Adjusting pressure to reach a target volume per atom in Nb5CN4 (R-3m)

For Nb5CN4 (R-3m), the pressure is varied until the volume per atom comes to 11.14 Å³ within 0.01 Å³, with each run calculated by PET-OMat-S in UPET. Runs are possible only at the following settings: 0, 1.5, 3 and 6 GPa.

At 0 GPa, the first result is 11.17 Å³. The value so far is too high. Because pressure lowers the volume per atom, the next run uses 3 GPa, which gives 11.05 Å³. Since 0 GPa and 3 GPa bracket the target, 1.5 GPa is tried next and gives 11.10 Å³. No available setting gives a result within the tolerance. The target 11.14 Å³ falls between the results for 0 GPa and 1.5 GPa, two neighbours, and 0 GPa comes closest at 11.17 Å³. Interpolating in a straight line gives about 0.6 GPa.